The surface energy of films that contain cadmium and the search for a target value

Which of 11 films that contain cadmium has a surface energy of 0.19 J/m², within 0.04 J/m²? To find out, the surface energy is calculated with HSE06 in the unnamed plane-wave code for one candidate at a time. For each candidate, the mean nearest-neighbour distance is already known from earlier calculations, and we list it below.

| candidate | crystal structure | film | mean nearest-neighbour distance (Å) |
|---|---|---|---|
| CdSnO3(11-20) | R3c | 11.1 Å | 2.053 |
| Zn4CdTe4Se(100) | Imm2 | 8.6 Å | 2.561 |
| Mg2ZnCdSe4(100) | I-42m | 5.9 Å | 2.387 |
| ZnCd4Te4Se(100) | I-4m2 | 9.0 Å | 2.693 |
| CdCN2(11-20) | R-3m | 5.3 Å | 1.467 |
| Cd2SeS(110) | I-42d | 4.2 Å | 2.493 |
| CdSiP2(110) | I-42d | 10.0 Å | 2.298 |
| Zn2Cd2SeS3(11-20) | R3m | 6.0 Å | 2.382 |
| CdSiN2(010) | Pna2_1 | 10.0 Å | 1.831 |
| Zn2Cd3Te3S2(11-20) | R3m | 6.4 Å | 2.535 |
| CdHg2Se2S(100) | Cmc2_1 | 6.4 Å | 2.569 |

Earlier results for films that contain cadmium show that those with a larger mean nearest-neighbour distance mostly have a lower surface energy. We use this to guide the choice among the candidates.

The first candidate is CdSnO3(11-20). Its surface energy is 1.20 J/m².

Since the value is too high, we choose CdHg2Se2S(100), which has a larger mean nearest-neighbour distance of 2.569 Å. The calculation yields 0.16 J/m².

After two runs, CdHg2Se2S(100) gives 0.16 J/m², close enough to 0.19 J/m² to end the search.